Among 11 crystals of three elements, one with a band gap of 4.539 eV is sought, within 0.090 eV. The band gap comes from PBE+D3(BJ) runs in GPAW 26.7.0, one candidate after the other. All geometries come from an earlier relaxation with PBE. The mean atomic mass of each candidate is already known:

| candidate | mean atomic mass (u) |
|---|---|
| CeZnCu (Imm2) | 90 |
| Li3Ag2F5 (Immm) | 33 |
| Al3SbAs2 (Imm2) | 59 |
| Al5GaAs6 (Pmm2) | 55 |
| Zn4Te3Se (P3m1) | 90 |
| ZnGeO3 (R-3) | 37 |
| Li6Br3N (I4/m) | 30 |
| Ba3La2Bi3 (P-4m2) | 165 |
| Si5GeSb8 (Pm) | 85 |
| BAsO4 (I-4) | 25 |
| Cs2SnI6 (Fm-3m) | 127 |

The choice is guided by earlier results for crystals of three elements: where the mean atomic mass is higher, the band gap is mostly smaller.

The search starts with Ba3La2Bi3, which gives 0.000 eV. Since the value is too low, BAsO4 is tried next for its lower mean atomic mass of 25 u. It gives 4.499 eV. That matches 4.539 eV within the tolerance. The search stops after two runs.